Question: at which strain along [001] under uniaxial stress does ZrO2 (Pca2_1) reach a density of 5.85 g/cm³, to within 0.01 g/cm³? The answer comes from PBE calculations run in VASP. Runs exist for -1.6, -0.8, 0, +0.8 and +1.6 % and for no other settings.

We start at +1.6 %, which gives 5.82 g/cm³. So far the result is too low. We know that stretching a crystal usually lowers its density, so the search moves to 0 %. That run gives 5.87 g/cm³. A linear estimate from the last two runs points to about +0.64 %. We use +0.8 %, the closest setting available, and get 5.85 g/cm³. This lands within the tolerance around the target of 5.85 g/cm³, so no further runs are needed.